Using PBE in GPAW 26.7.0, I calculate the ionisation energy of 14 films with (11-20) faces one at a time until one gives 4.882 eV within 0.060 eV. From earlier calculations, I already have the band gap for every candidate:

```
candidate         crystal structure    film  band gap (eV)
CrAuO2(11-20)                  R-3m   4.6 Å           0.18
Ga3As2P(11-20)                 P3m1   3.9 Å           1.75
Al2PN(11-20)                    R3m   8.7 Å           0.78
TiSiC2(11-20)                  P3m1   8.0 Å           0.70
GaInSb2(11-20)                 P3m1   6.8 Å           0.58
Al2InSb3(11-20)                P3m1   9.0 Å           0.85
In2TeC(11-20)                   R3m   4.0 Å           1.05
GaBAs2(11-20)                  P3m1   3.7 Å           1.36
SrMg2Bi2(11-20)               P-3m1   9.7 Å           0.74
In2AsP(11-20)                  P3m1  10.7 Å           0.96
LiScS2(11-20)                  R-3m   7.4 Å           2.01
ZrSiC2(11-20)                   R3m   6.6 Å           0.71
YInN2(11-20)                   R-3m   3.4 Å           0.40
SnPb2TeS2(11-20)               P3m1   6.5 Å           0.53
```

For films with (11-20) faces, a larger band gap has mostly gone with a higher ionisation energy in earlier results, and this guided my choice.

For CrAuO2(11-20), the first candidate, I get 4.453 eV.

Too low, so next comes SnPb2TeS2(11-20) with a larger band gap of 0.53 eV, giving 4.411 eV.

Contrary to the rule of thumb, SnPb2TeS2(11-20) took the value further from the target. The band gap clearly does not decide everything, and I go on. To bring the value up, I pick In2AsP(11-20), with a larger band gap (0.96 eV), and get 5.134 eV.

A straight line through the last two results puts the target at a band gap of about 0.81 eV. Of the remaining candidates, Al2PN(11-20) comes nearest (0.78 eV), and it gives 5.027 eV.

The last two results, joined by a straight line, suggest a band gap of about 0.54 eV. I take GaInSb2(11-20) (0.58 eV) as the nearest candidate left and get 4.901 eV.

This crystal meets the target of 4.882 eV, which ends the search.